### Search for a specified band gap in crystals that contain indium

Which of 13 crystals that contain indium has a band gap of 2.047 eV, within 0.090 eV? We answer this by calculating the band gap of one candidate after another with LAK in VASP. Structural relaxation had been carried out with PBEsol before the present calculations. The table below gives the known mean atomic mass for every candidate.

| candidate | mean atomic mass (u) |
|---|---|
| InBAsP (Pm) | 57.9 |
| In6Ni3Ag (P3m1) | 97.3 |
| Sc3AlInN5 (I4mm) | 34.7 |
| GaInN2 (Pmc2_1) | 53.1 |
| Y2ScInN4 (R3m) | 49.2 |
| NaInO2 (R-3m) | 42.5 |
| Al3InN4 (P3m1) | 31.5 |
| BaInAs (I4_1md) | 109.0 |
| InAg5SbO6 (P312) | 67.1 |
| GaInCu2Se4 (I-4) | 78.4 |
| In8AsP7 (Fmm2) | 75.6 |
| InAlN2 (P4/mmm) | 42.5 |
| GaIn4SbAs4 (R3m) | 95.0 |

Earlier results for crystals that contain indium show that those with a higher mean atomic mass mostly have a smaller band gap. This guides the choice of candidates. For In8AsP7, the first candidate, the band gap comes out as 1.518 eV. This is below the target, so a crystal with a lower mean atomic mass is next: InBAsP, with 57.9 u. It gives 0.321 eV. With InBAsP, the result departs further from the target, contrary to expectation. Factors other than the mean atomic mass therefore matter, and we continue. To raise the result, we select Al3InN4, with a lower mean atomic mass of 31.5 u. Its value is 2.137 eV. With a result matching 2.047 eV, this crystal is the one sought, identified after three runs.